The aim is to find, among 9 crystals of three elements, a crystal whose minimum direct gap is 0.38 eV within 0.06 eV. Each candidate is calculated in turn with HSEsol in VASP 6.6.1. Before these calculations, the structures were relaxed with PBE+D3(BJ). The mean atomic mass is available for all candidates and appears in the following table.

```
candidate  structure  mean atomic mass (u)
Bi3SbSe6         R3m                 122.3
WTeSe         P6_3mc                 130.1
Mo2SeS3         P3m1                  61.2
Ga2TeSe          R3m                  86.5
Bi4Te3Se3       P2/m                 145.6
Ga2SeS         P-3m1                  62.6
Bi3SbS6          R3m                  94.1
Sn2SeS3           Pm                  68.8
Bi3SbTe6         R3m                 151.4
```

Earlier results are available for crystals of three elements. They show that the minimum direct gap mostly falls as the mean atomic mass rises, so a higher mean atomic mass points to a smaller minimum direct gap. This guides the selection.

The first candidate is Sn2SeS3, with a minimum direct gap of 1.76 eV. The result is above the target. A higher mean atomic mass is chosen next: WTeSe, with 130.1 u, which gives 1.92 eV. WTeSe does not follow the rule of thumb, as its result moved away from the target. Other factors besides the mean atomic mass play a role. Since the value is too high, Bi3SbTe6 is taken next for its higher mean atomic mass of 151.4 u. The result is 0.38 eV. This value is within the tolerance. The search ends with this crystal, after three runs.